Finding the biaxial strain in the (001) plane that gives TiAl3 (I4/mmm) a chosen mean nearest-neighbour distance

For TiAl3 (I4/mmm), I searched for the biaxial strain in the (001) plane that gives a mean nearest-neighbour distance of 2.734 Å within 0.003 Å, using calculations with SevenNet-l3i5 in SevenNet. Only -0.75, 0, +0.75 and +1.5 % could be used as settings in my runs.

For a starting point I chose 0 %. This gave 2.714 Å. The value so far was too low. Since stretching a crystal usually moves its atoms apart, I moved to +0.75 %, which gave 2.734 Å. That is close enough to the target of 2.734 Å, and the search ended after two runs.